For MoP (WC type), the aim is a volume per atom of 14.1 Å³, within 0.1 Å³, and the biaxial strain in the (11-20) plane needed for it is sought through calculations with r2SCAN in VASP 6.6.1. Runs could be performed at -2, -1, 0, +1 and +2 % and at no other settings.

Starting at 0 %, the value obtained is 14.4 Å³. Here the value was too high, and stretching a crystal usually gives it more volume. The next setting chosen on that basis was −2 %, giving 14.1 Å³. The result falls within the tolerance, which concluded the search.